At which strain along [100] under uniaxial stress does the transverse strain of SnPb2SeS2 (Imm2) reach -0.332 %, within 0.060 %? We answer this with PBEsol calculations in GPAW 26.7.0. The accessible settings are restricted to -2, -1, +1 and +2 %.

The run at +2 % returns -0.640 %. With the value too low, the next step follows from physics: a crystal that is stretched in one direction usually shrinks across it. Hence -1 %, giving 0.328 %. A straight line through the last two runs reaches the target at about +1.0 %. The nearest available setting, +1 %, gives -0.321 %. This is within tolerance, and the search ends.

The table below lists every run in chronological order.

| strain (%) | transverse strain (%) |
|---|---|
| 2 | -0.640 |
| -1 | 0.328 |
| 1 | -0.321 |